## Finding the strain along [001] under uniaxial stress that gives ZrTi7N4 (Amm2) a chosen volume per atom

At which strain along [001] under uniaxial stress does the volume per atom of ZrTi7N4 (Amm2) reach 12.739 Å³, within 0.010 Å³? Calculations with PBE in Quantum ESPRESSO 7.5 answer this. Calculations are available only at the following settings: -3, -2, -1 and 0 %.

A first run at 0 % yields 12.892 Å³.

The value so far is too high. Since stretching a crystal usually gives it more volume, the next setting should lie on the side this indicates, so we try -2 %. It gives 12.739 Å³. This is within the tolerance of the target, so the search ends here.